Which of 11 crystals of space group I4/mcm reaches a density of states near the Fermi level of 0.366 states/eV per atom, within 0.010 states/eV per atom? Each candidate is calculated in turn with r2SCAN in VASP. The calculations start from structures relaxed earlier with PBE.

For all candidates, the mean atomic mass is known in advance:

\begin{tabular}{lr}
\hline
candidate & mean atomic mass (u) \\
\hline
Ga2Pt & 112 \\
CaRuO3 & 38 \\
RhPb2 & 172 \\
PdPb2 & 174 \\
MnSn2 & 97 \\
Hf2Ge & 143 \\
KAgF3 & 41 \\
RbAgF3 & 50 \\
CuRh2 & 90 \\
Al2Cu & 39 \\
AgAs2 & 86 \\
\hline
\end{tabular}

Among crystals of space group I4/mcm, a higher mean atomic mass has mostly come with a higher density of states near the Fermi level in earlier results, which guides the selection.

For MnSn2, the first candidate, the density of states near the Fermi level comes out as 0.569 states/eV per atom.

Too high. Moving to a lower mean atomic mass, the next candidate is KAgF3 (41 u), which gives 0.248 states/eV per atom.

Drawn through the last two results, a straight line meets the target at a mean atomic mass of about 62 u. Nearest among those left is RbAgF3, at 50 u. It yields 0.226 states/eV per atom.

Against expectation from the mean atomic mass, the result for RbAgF3 lies further from the target. Further candidates follow. Since the result is too low, AgAs2 is taken next, with its higher mean atomic mass of 86 u. It gives 0.357 states/eV per atom.

This is the crystal in question, and no further candidates need be examined.